The Fermi velocity of crystals that contain iridium and the search for a set value

The task: find, among 10 crystals that contain iridium, one with a Fermi velocity of 4.192 ×10⁵ m/s, to within 0.100 ×10⁵ m/s. Each candidate is calculated separately with LDA in VASP.

From earlier calculations, the volume per atom of each candidate is known:

```
candidate  structure  volume per atom (Å³)
Pt2RhIr         P3m1                  14.3
TiFeIrRe        P4mm                  13.3
NiIrSi2         P4mm                  12.4
MgIrAs2          R3m                  22.7
LiGa2Ir      Heusler                  13.3
NiIr2           Immm                  12.8
IrW           P4/nmm                  14.8
TaAlCoIr        P4mm                  13.3
FeCoIrSi       F-43m                  11.7
PtIrWMo         Pmmm                  14.6
```

Earlier results for crystals that contain iridium show that a larger volume per atom mostly goes with a higher Fermi velocity. This guides the choice.

We start with TiFeIrRe. The result is 2.347 ×10⁵ m/s. Since the result is too low, we choose a crystal with a larger volume per atom. This is IrW, at 14.8 Å³. Its result is 5.236 ×10⁵ m/s. A straight line through the last two results reaches the target at a volume per atom near 14.3 Å³. The closest candidate still left is Pt2RhIr (14.3 Å³), which gives 3.550 ×10⁵ m/s. The result is below the target. Next: a crystal with a larger volume per atom, namely PtIrWMo (14.6 Å³). Result: 4.915 ×10⁵ m/s. Result: no match. By the search rule and the data so far, the volume per atom should lie between 14.3 Å³ and 14.6 Å³. The remaining candidates all fall outside this range. Closest result: Pt2RhIr, with 3.550 ×10⁵ m/s.